The question considered here is at which biaxial strain in the (001) plane the mean nearest-neighbour distance of Y3Si6N11 (P4bm) reaches 1.8227 Å, to within 0.0010 Å. It is answered by calculations with MACE-MPA-0+D3(BJ) in MACE. The available settings are restricted to -1.5, 0, +1.5 and +3 %, and no intermediate values can be computed.

The first run, at 0 %, gives 1.8156 Å.

The next run uses +3 % and gives 1.8302 Å. This setting was chosen because the value so far was too low, and stretching a crystal usually moves its atoms apart.

A straight line through the last two runs reaches the target at about +1.5 %. The nearest available setting is +1.5 %, which gives 1.8227 Å.

This result agrees with the target of 1.8227 Å within the tolerance, and the search ends after three runs.